At which share of Cl replaced by Br does the density of CsRbPdCl6 (F-43m) come to 3.461 g/cm³, within 0.050 g/cm³? Calculations with r2SCAN, run in VASP, are used to answer this. Calculations are possible at 0, 16.7, 50, 83.3 and 100 % and at no other setting.

The first run is made at 83.3 %. Result: 4.294 g/cm³. This is too high. With one run, the direction is not yet known, so a second run is made at 16.7 %, giving 3.625 g/cm³. A linear estimate from the last two runs puts the target near 0 %. The closest setting available is 0 %, which gives 3.442 g/cm³. This is within the tolerance of the target, and the search ends.